This entry follows a search through 12 films that contain antimony for a surface energy of 0.22 J/m², within 0.02 J/m². Each candidate is calculated in turn with PBE, using VASP. From earlier calculations, the candidates have the following values of mean nearest-neighbour distance:

```
candidate          crystal structure    film  mean nearest-neighbour distance (Å)
Al4Sb2AsP(11-20)                 R3m  10.5 Å                               2.5045
NiSb2(010)                      Pnnm   9.6 Å                               2.5188
In5Sb2As2P(11-20)                R3m   4.5 Å                               2.6555
InSb2P3(11-20)                 P-6m2   4.7 Å                               2.5969
AlInSbN(11-20)                   R3m   5.9 Å                               2.1216
CaZn2Sb2(11-20)                P-3m1   9.0 Å                               2.7823
Ga2SbAsP2(100)                  Imm2   3.9 Å                               2.3896
LiSbSe2(010)                      Cm   8.6 Å                               2.5874
In2Sb3(10-11)                  P-3m1  10.7 Å                               2.9915
CuAuSb2(10-10)                 P-3m1  11.3 Å                               2.6795
B2SbP(11-20)                    P3m1   6.9 Å                               1.9923
AlSb(100)                      I-4m2   5.5 Å                               2.9103
```

The choice is guided by earlier results for films that contain antimony, where the surface energy is mostly lower when the mean nearest-neighbour distance is larger. We start with B2SbP(11-20), which gives 0.79 J/m². Too high. We move to a larger mean nearest-neighbour distance and try AlSb(100) (2.9103 Å), which gives 0.22 J/m². This is the crystal the search was after, found after two runs.